Target density of MgZnSn4O10 (Amm2): scan over biaxial strain in the (001) plane

Calculations with rigid-ion Morse in LAMMPS 22 Jul 2025 were run for MgZnSn4O10 (Amm2) to find the biaxial strain in the (001) plane giving a density of 5.96 g/cm³, within 0.01 g/cm³. Calculations were possible only at -2, -1, 0, +1 and +2 %, so the search was restricted to these settings.

The first run, at 0 %, gave 5.81 g/cm³. Because stretching a crystal usually lowers its density, a value that was too low pointed towards -1 %. The run at -1 % gave 5.89 g/cm³. The last two runs, joined by a straight line, pointed to about -1.9 %. The next run was therefore made at -2 %, the nearest available setting, and gave 5.96 g/cm³. This was close enough to the target, and we stopped the search at that point.